For WC (WC type), the strain along [0001] under uniaxial stress is varied until the product of resistivity and mean free path reaches 22.24 ×10⁻¹⁶ Ω m² within 0.30 ×10⁻¹⁶ Ω m². Each run is a PBEsol calculation in VASP. No values are stored for settings other than -2.4, -1.2, 0, +1.2 and +2.4 %.

Starting at 0 % gives a value of 25.12 ×10⁻¹⁶ Ω m². One run cannot show the direction, and this one came out too high. The next run, at +1.2 %, gives 27.55 ×10⁻¹⁶ Ω m².

A straight line through the last two runs reaches the target at about −1.4 %. The nearest available setting is −1.2 %, which gives 23.54 ×10⁻¹⁶ Ω m². Drawing a straight line through the last two results puts the target near −2.0 %. The closest setting on offer, −2.4 %, gives 22.42 ×10⁻¹⁶ Ω m². That result is close enough to 22.24 ×10⁻¹⁶ Ω m², and the search stops after four runs.